For GaBSbP (P3m1), the biaxial strain in the (0001) plane is sought that gives a minimum direct gap of 0.65 eV, with a tolerance of 0.02 eV. All runs use WC in Quantum ESPRESSO. Geometries were taken from a prior relaxation with PBEsol. Only the settings 0, +1, +2 and +3 % are available for the calculations.

The first run is made at 0 % and gives 0.80 eV. The first run used an end setting of the range and its result was too high, so only settings on one side remain. The next is +2 %, which gives 0.51 eV.

The last two runs, joined by a straight line, place the target at about +1.0 %. At +1 %, the nearest setting available, the result is 0.65 eV. With this result inside the tolerance, the search is concluded.